We have 11 crystals of three elements. We want one with a mean nearest-neighbour distance of 2.59 Å, give or take 0.02 Å. Each candidate is calculated in turn with vdW-DF-C09 in SIESTA 5.4.2. Each candidate's mean atomic mass is known in advance, as follows:

```
candidate     structure  mean atomic mass (u)
Ni3Pt3As2         P-4m2                   114
Co2NiIr            Pmm2                    92
GeSnO2             I4mm                    56
MgCdS2              R3m                    50
HfNF       half-Heusler                    70
AlMoN2            P-3m1                    38
KCrF3            I4/mcm                    30
SiGe5N8              Pm                    36
LiAlO2             R-3m                    16
Bi2Sb2Se3          R-3m                   128
HfPtS4             P2/m                    84
```

Earlier results on crystals of three elements help here. Where the mean atomic mass is higher, the mean nearest-neighbour distance is mostly larger. The next candidate is chosen on this basis.

We calculate AlMoN2 first. Its mean nearest-neighbour distance is 2.06 Å.

The last result is too low. So the next candidate has a higher mean atomic mass: Co2NiIr, at 92 u. It gives 2.50 Å.

The linear estimate from the last two results is a mean atomic mass of about 103 u. Among the remaining candidates, Ni3Pt3As2 is nearest, with 114 u. The result is 2.60 Å.

This is the crystal we wanted. No further candidates are needed.